### Search over biaxial strain in the (100) plane for a specified mean nearest-neighbour distance of WMo (Cmme)

The aim is to find the biaxial strain in the (100) plane that brings the mean nearest-neighbour distance of WMo (Cmme) to 2.763 Å, within a tolerance of 0.002 Å. The calculations are carried out with r2SCAN in VASP 6.6.1. It should be recorded that runs were possible at 0, +1, +2 and +3 % and at no other settings.

The series began at +1 %, with a result of 2.748 Å.

Since the value so far is too low and stretching a crystal usually moves its atoms apart, the search continued with +2 %. This run gave 2.762 Å. The result agrees with the target of 2.763 Å within the tolerance, so no further runs are needed. The search took two runs.